Finding a crystal with a required mean nearest-neighbour distance among crystals of space group Cmcm

Here we search 10 crystals of space group Cmcm for one with a mean nearest-neighbour distance of 2.613 Å, accepting a deviation of 0.060 Å. The calculations, made one candidate at a time, use PBE in SIESTA 5.4.2. Before we begin, we collect the known values of mean atomic mass for all candidates in a table.

```json
[
  {"candidate": "CaSi", "mean atomic mass (u)": 34.08},
  {"candidate": "VPO4", "mean atomic mass (u)": 24.32},
  {"candidate": "CsYCdTe3", "mean atomic mass (u)": 119.50},
  {"candidate": "ZrNi", "mean atomic mass (u)": 74.96},
  {"candidate": "MnAl6", "mean atomic mass (u)": 30.98},
  {"candidate": "CsNaCl2", "mean atomic mass (u)": 56.70},
  {"candidate": "NiCuAg", "mean atomic mass (u)": 76.70},
  {"candidate": "NiAgAu2Sn2", "mean atomic mass (u)": 132.99},
  {"candidate": "SrMg2", "mean atomic mass (u)": 45.41},
  {"candidate": "AsPO4", "mean atomic mass (u)": 28.32}
]
```

Among crystals of space group Cmcm, a higher mean atomic mass has mostly gone together with a larger mean nearest-neighbour distance in earlier results. This helps us decide which candidate to try next.

1. To begin with, we calculate VPO4 and find a mean nearest-neighbour distance of 1.627 Å.
2. The result lies below the target. We therefore turn to NiCuAg, which has a higher mean atomic mass of 76.70 u, and obtain 2.577 Å.

Its value matches the target of 2.613 Å within the tolerance, so this crystal is the one we sought.